## A search among crystals that contain zirconium for a chosen density

The question was which of 10 crystals that contain zirconium has a density of 4.1 g/cm³, within 0.1 g/cm³. The density had to be calculated with PET-OMat-S in UPET for one candidate at a time. For all candidates the mean atomic mass was already available, as follows:

| candidate | mean atomic mass (u) |
|---|---|
| ZrVCr4C4 (C2/m) | 39.8 |
| ZrSnPb2O6 (Amm2) | 72.0 |
| Zr3CN2 (P2_1/m) | 52.3 |
| Zr3MoSi4 (Pm) | 60.2 |
| ZrTiNi8As4 (Cmmm) | 64.9 |
| ZrTa2Nb2N5 (R3m) | 70.9 |
| ZrV2 (I4/mmm) | 64.4 |
| ZrSiC2 (Pmc2_1) | 35.8 |
| Zr3Si3N8 (Pm) | 33.6 |
| ZrSn3O8 (P2) | 47.9 |

Earlier results for crystals that contain zirconium show that those with a higher mean atomic mass mostly have a higher density. I used this to guide the choice of candidates. The first calculation, for Zr3MoSi4, gave 6.0 g/cm³. To bring the value down, the next crystal needed a lower mean atomic mass. I took ZrSn3O8, with 47.9 u, and the result was 6.4 g/cm³. This went against the rule of thumb: with ZrSn3O8, the value moved further from the target. Evidently the mean atomic mass is not the only factor, and I continued. As the value was too high, I moved to Zr3Si3N8, whose mean atomic mass of 33.6 u is lower. It gave 4.0 g/cm³. The search can stop here, as this crystal matches the target value, 4.1 g/cm³.